Finding a suitable density among crystals that contain tantalum

The question was which of 8 crystals that contain tantalum would reach a density of 15.080 g/cm³, to within 0.200 g/cm³. To answer it, the density was calculated for one candidate after another with PET-OMat-S, using UPET.

The known mean atomic mass of the candidates is listed in the next table.

| candidate | mean atomic mass (u) |
|---|---|
| Ta3CN2 (Ama2) | 97.1 |
| Ta4CN (P312) | 125.0 |
| TiTa (Cmmm) | 114.4 |
| Ti2Ta2CN (Cmmm) | 80.6 |
| NaLiTaNbO6 (R3) | 40.0 |
| TiTaCuRu (P4mm) | 98.4 |
| Ta2V3CN4 (P3m1) | 58.3 |
| ZrTaSi2 (Pmmm) | 82.1 |

Earlier results for crystals that contain tantalum showed that those with a higher mean atomic mass mostly had a higher density, and this was used to guide the choice of candidates.

1. The first candidate was Ti2Ta2CN, with a calculated density of 10.047 g/cm³.
2. Since the result was below the target, I moved to a higher mean atomic mass and took Ta4CN (125.0 u). This gave 15.150 g/cm³.

This matched the target of 15.080 g/cm³, and the search was stopped.